### Biaxial strain in the (001) plane as a means of setting the band gap of Ge4TeSe2S (Pm)

The aim here is to find the biaxial strain in the (001) plane for which Ge4TeSe2S (Pm) has a band gap of 0.76 eV, within 0.01 eV, using rev-vdW-DF2 calculations in Quantum ESPRESSO 7.5. Runs are limited to -2, -1, 0, +1 and +2 %, and no intermediate settings are available.

A first calculation is made at 0 % and gives 0.67 eV. The value falls short of the target. Since one run alone does not indicate the direction, we try +1 % next and obtain 0.73 eV.

The change was in the right direction but too small, so we move further to +2 % and obtain 0.76 eV. The target value is thus reached within the tolerance, and the search ends at this point.